**Determination of the pressure that yields a prescribed lattice parameter c in Mo5SiB2 (I4/mcm)**

Calculations with r2SCAN in VASP are used to find the pressure for which Mo5SiB2 (I4/mcm) attains a lattice parameter c of 11.080 Å, to within 0.007 Å. The settings considered here are restricted to 0, 2.5, 5, 7.5 and 10 GPa.

A first calculation at 0 GPa gives 11.100 Å.

It is known that pressure usually shortens the lattice parameters. With the current value too high, the calculation was therefore repeated at 5 GPa, which yielded 11.031 Å.

From a straight line through the two most recent results, the target is expected at about 1.4 GPa. The run is made at 2.5 GPa, the nearest available setting, and gives 11.065 Å.

The search therefore ends without a suitable setting. Although 11.080 Å is bracketed by the results for 0 GPa and 2.5 GPa, neither is close enough. 2.5 GPa comes nearest, giving 11.065 Å. By linear interpolation, the target would be reached at about 1.4 GPa.